Here we search for the strain along [100] under uniaxial stress that gives BaGe (Cmcm) a Fermi velocity of 3.981 ×10⁵ m/s, within 0.010 ×10⁵ m/s, using PBE+D3(BJ) in CP2K. The crystal structures were relaxed beforehand with another method, PBE. Keep in mind that runs can be done at -2, -1, 0, +1 and +2 % and nowhere in between.

The search begins at +2 %, which gives 3.782 ×10⁵ m/s. The first result, taken at an end of the range, was too low. That leaves settings on one side only, so we go on with +1 %, which yields 3.846 ×10⁵ m/s. Draw a straight line through the last two results: it hits the target near -1.1 %. The nearest setting we can use is -1 %, and it gives 3.976 ×10⁵ m/s. This meets the target within the tolerance, and the search ends.